# Selecting from films with (11-20) faces by their surface energies

The task is to find, among 11 films with (11-20) faces, one whose surface energy is 0.23 J/m² within 0.04 J/m². Candidates are calculated one by one with PBE, using Quantum ESPRESSO 7.5. Values of the mean nearest-neighbour distance, known from earlier calculations, are available for all candidates and are gathered below.

```
candidate         crystal structure    film  mean nearest-neighbour distance (Å)
ScV2BrN2(11-20)               P-6m2   9.4 Å                                2.070
MoSiC2(11-20)                   R3m   6.2 Å                                1.882
Cs2O(11-20)                    R-3m   6.4 Å                                2.641
ZnS(11-20)                      R3m   3.8 Å                                2.267
Sn5Se3S2(11-20)                R-3m   8.4 Å                                2.730
AlInSbP(11-20)                 P3m1   8.5 Å                                2.513
Ga5As3P2(11-20)                 R3m   8.0 Å                                2.413
CaCuP(11-20)               P6_3/mmc   8.1 Å                                2.463
InAlN2(11-20)                  P3m1  10.0 Å                                1.933
Al2SbP(11-20)                   R3m  12.4 Å                                2.446
AlIn2AsP2(11-20)               P3m1   4.2 Å                                2.441
```

For films with (11-20) faces, earlier results link a larger mean nearest-neighbour distance to a lower surface energy in most cases. The choice of the next candidate follows this rule.

For ScV2BrN2(11-20), the first candidate, the calculation gives 0.48 J/m². Above the target as it is, this result calls for a crystal with a larger mean nearest-neighbour distance. The choice falls on ZnS(11-20), with 2.267 Å, which gives 0.30 J/m². A straight line through the last two results puts the target at a mean nearest-neighbour distance of about 2.344 Å. Of the crystals left, Ga5As3P2(11-20) comes nearest, at 2.413 Å, and gives 0.60 J/m². With Ga5As3P2(11-20), the result departs from the target rather than approaching it. This shows that the mean nearest-neighbour distance is not all that matters, and the search continues. Since the value exceeds the target, the search moves to Cs2O(11-20), whose mean nearest-neighbour distance of 2.641 Å is larger. Its result is 0.16 J/m². The linear estimate from the last two results is a mean nearest-neighbour distance of about 2.605 Å. Closest to this among those left is AlInSbP(11-20) at 2.513 Å, giving 0.22 J/m². Since this falls within the tolerance, the search is complete and this crystal is the answer.